We want a crystal with a density of 1.83 g/cm³, to within 0.30 g/cm³, from a list of 9 crystals that contain oxygen. The calculations, with r2SCAN in VASP, go one candidate at a time. The mean atomic mass needs no new calculation, since it is known for every candidate. Here it is.

```
candidate  structure  mean atomic mass (u)
Li2CO3      P6_3/mcm                  12.3
TaGaO2          R-3m                  70.7
Sc4TeSeO4       Cmmm                  45.0
LiO         P4_2/mnm                  11.5
IrRuO4       P-42_1m                  59.5
VAlO4           Cmcm                  23.7
NaCuO2        P4/mmm                  29.6
CsLuTi2O6       Amm2                  50.0
AsNO              Cc                  35.0
```

Earlier results for crystals that contain oxygen show that those with a higher mean atomic mass mostly have a higher density as well. This trend guides the choice among the candidates.

We start with NaCuO2. Its density is 4.44 g/cm³.

This is too high, so the next candidate should have a lower mean atomic mass: LiO, with 11.5 u. It gives 2.00 g/cm³.

That result lies within the tolerance, which makes this crystal the one being sought. The search ends after two runs.